### Searching among films with (110) faces that contain silicon for a given work function

Which of 11 films with (110) faces that contain silicon has a work function of 4.299 eV, give or take 0.030 eV? To answer this, we calculate the work function of one candidate after another, using PBEsol in GPAW. Earlier calculations already give the mean nearest-neighbour distance for each candidate, as listed in the following table.

| candidate | crystal structure | film | mean nearest-neighbour distance (Å) |
|---|---|---|---|
| VNiSi(110) | half-Heusler | 5.7 Å | 2.2987 |
| CoMoSi(110) | half-Heusler | 5.8 Å | 2.3115 |
| NbFeCoSi(110) | F-43m | 4.1 Å | 2.3592 |
| Ru2SiGe(110) | P4/mmm | 6.3 Å | 2.4940 |
| ZrTiSi4(110) | F222 | 4.3 Å | 2.4633 |
| CoNiSi4(110) | I4_1/amd | 3.8 Å | 2.2850 |
| FeCoSi(110) | – | 8 Å, Fe at the surface | 2.2669 |
| CrCo2Si(110) | Heusler | 3.9 Å | 2.3406 |
| W3Mo2Si10(110) | – | 11 Å, Mo at the surface | 2.5396 |
| SiSn3(110) | I-42d | 8.4 Å | 2.7152 |
| ZrSiGe(110) | F222 | 8.9 Å | 2.6283 |

The choice of candidates is guided by earlier results for films with (110) faces that contain silicon, in which a larger mean nearest-neighbour distance mostly comes with a smaller work function.

Our first choice is SiSn3(110). Its work function is 4.259 eV. Too low. A crystal with a smaller mean nearest-neighbour distance should bring us closer, so we try ZrSiGe(110) with 2.6283 Å, which gives 4.016 eV. The rule of thumb fails for ZrSiGe(110), whose result lies further from the target than before. The mean nearest-neighbour distance alone does not settle the matter, and we carry on. Because the value is below the target, we look for a smaller mean nearest-neighbour distance and take Ru2SiGe(110) (2.4940 Å). Its result is 4.875 eV. From the last two results, a linear estimate gives a mean nearest-neighbour distance of roughly 2.5841 Å. Among the candidates left, W3Mo2Si10(110) is nearest with 2.5396 Å. The result is 4.304 eV. The search among the crystals is complete, since this one meets the target of 4.299 eV.